Starting from 10 crystals that contain tin, candidates were calculated one by one with LDA in GPAW to find one with a volume per atom of 7.57 Å³, within 0.50 Å³.

The mean atomic mass was available for all candidates before the search and is shown in the following table.

| candidate | structure | mean atomic mass (u) |
|---|---|---|
| Hf3SnSe8 | C2/m | 107 |
| Mg2TiSnO6 | Pmm2 | 31 |
| TiSnO4 | Cmmm | 38 |
| Si2Ge2SnC | P3m1 | 55 |
| MgCuPdSn | F-43m | 78 |
| Al2PdSn2 | P-3m1 | 80 |
| SnC7 | P-43m | 25 |
| CdSnAs2 | P-4m2 | 95 |
| Si2Ge2SnC | Imm2 | 55 |
| Si2GeSn | Pmm2 | 62 |

In earlier results for crystals that contain tin, those with a higher mean atomic mass mostly also had a larger volume per atom, and this trend guided the search.

First, TiSnO4 was calculated, giving 10.94 Å³.

Since the value was too high, SnC7 was calculated next, as its mean atomic mass of 25 u was lower. The result was 7.77 Å³.

The search ended here, since this crystal was the one being looked for.